At what strain along [001] under uniaxial stress does the mean nearest-neighbour distance of Ba4ZrHf3S12 (P-1) reach 2.623 Å, within 0.001 Å? We answer this with PET-OMat-S+D3(BJ) calculations in UPET. Runs are limited to -3, -2, -1 and 0 %, and no intermediate settings are available.

Starting at -3 %, we obtain 2.614 Å.

Physically, stretching a crystal usually moves its atoms apart. As the value so far is too low, the next run was made with -2 %, which yields 2.623 Å. This agrees with the target of 2.623 Å within the tolerance, and the search ends after two runs.